One of 11 crystals that contain gallium is wanted whose longitudinal speed of sound is 6.97 km/s within 0.09 km/s. The longitudinal speed of sound comes from MACE-MPA-0 runs in MACE, one crystal per run. The candidates and their volumes per atom, as obtained in earlier calculations:

| candidate | structure | volume per atom (Å³) |
|---|---|---|
| Y2GaInO6 | P-6m2 | 13.734 |
| Mg2Ga3InO8 | R-3m | 11.364 |
| Y2GaInS6 | P-6m2 | 24.084 |
| Ga5As2P2N | R3m | 20.057 |
| Al2GaBN4 | Pmm2 | 9.582 |
| LiGa2Ag | P2/m | 16.458 |
| GaN | rock salt | 9.694 |
| YAl2GaO6 | Cm | 11.615 |
| Sc3GaO | Pm-3m | 16.748 |
| GaCuO2 | P6_3/mmc | 11.476 |
| SrGaBO4 | Pnma | 12.054 |

The volume per atom serves as a guide here, since earlier results for crystals that contain gallium show that a larger volume per atom mostly comes with a lower longitudinal speed of sound.

First run: Y2GaInO6, giving 6.57 km/s.

Too low, so next comes a crystal with a smaller volume per atom: SrGaBO4, at 12.054 Å³. It gives 6.28 km/s.

SrGaBO4 breaks the rule of thumb: its result lies further from the target, so more than the volume per atom plays a part. Since that is too low, GaN, with a smaller volume per atom of 9.694 Å³, is next. Result: 7.02 km/s.

This crystal is the one sought, and the search ends here.